Calculations with PBEsol in the unnamed plane-wave code locate the pressure at which the maximum zone-centre phonon frequency without LO shift of TaAlCoRu (P4mm) comes to 380 cm⁻¹, accepting a deviation of 1 cm⁻¹. We compute this quantity only at 0, 2, 4 and 6 GPa.

The search begins at 0 GPa, which yields 374 cm⁻¹. Because the first run sits at an extreme setting and its value falls short of the target, every remaining candidate lies on one side. The next run uses 4 GPa and yields 385 cm⁻¹.

Drawing a straight line through the two latest results places the target at about 2.2 GPa. At the nearest setting, 2 GPa, we find 380 cm⁻¹. With this value inside the tolerance around the target of 380 cm⁻¹, the search concludes.